This search looks for the biaxial strain in the (001) plane that brings the density of ZrO2 (P2_1/c) to 5.585 g/cm³ within 0.010 g/cm³, using LAMMPS with rigid-ion Morse. The settings available for a run are -1.5, 0, +1.5 and +3 %, and nothing in between.

To begin, we calculate at +1.5 %. The result is 5.686 g/cm³. The current result is too high. It is known that stretching a crystal usually lowers its density, so the search continues with +3 %. This gives 5.583 g/cm³. This is within the tolerance of the target, so the search stops here.